Suppose a maximum zone-centre phonon frequency without LO shift of 700 cm⁻¹ is required, within 20 cm⁻¹. Which of 10 crystals that contain magnesium provides it? We calculate candidates one at a time, using the unnamed plane-wave code with PBEsol. From earlier calculations we already have the volume per atom for every candidate:

```
candidate            volume per atom (Å³)
Mg2Hg2TeSe3 (R3m)                   29.08
MgZn2O3 (I-4m2)                     11.80
Mg3ZrHf2O9 (P4/mmm)                 13.35
MgSe (zinc blende)                  26.16
MgAlInO4 (R3m)                      11.19
MgTa3 (Pm-3n)                       17.87
Mg2GaAgS4 (I-42m)                   21.74
MgBeGe2As4 (I-4)                    22.03
MgZnSn2O6 (R3)                      11.38
MgZnSnO3 (P3m1)                     14.20
```

For crystals that contain magnesium, a larger volume per atom mostly goes with a lower maximum zone-centre phonon frequency without LO shift, as earlier results show. We use this to choose. For Mg2Hg2TeSe3, the first candidate, the result is 302 cm⁻¹. Too low, then. Next is MgZnSnO3, whose volume per atom of 14.20 Å³ is smaller, and it yields 568 cm⁻¹. To bring the value up, the next candidate has a smaller volume per atom: MgZnSn2O6 (11.38 Å³). It returns 610 cm⁻¹. As the value falls short of the target, the next candidate should have a smaller volume per atom. This is MgAlInO4, at 11.19 Å³, which gives 701 cm⁻¹. Since this crystal meets the target, the search is complete after four runs.